**Lattice parameter a of YIr (CsCl type) as a function of share of Ir replaced by Cu**

We search for the share of Ir replaced by Cu that brings the lattice parameter a of YIr (CsCl type) to 3.4096 Å. The tolerance is 0.0020 Å. All runs use PBEsol in VASP. We can run at 0, 25, 50, 75 and 100 %. No other settings are possible.

The search begins with a run at 100 %, which gives 3.4242 Å.

The first run sat at the edge of the available settings. Its value came out too high. All remaining candidates lie on one side, and 75 % is next. It yields 3.4092 Å.

This falls within the tolerance of the target value, 3.4096 Å. The search ends after two runs.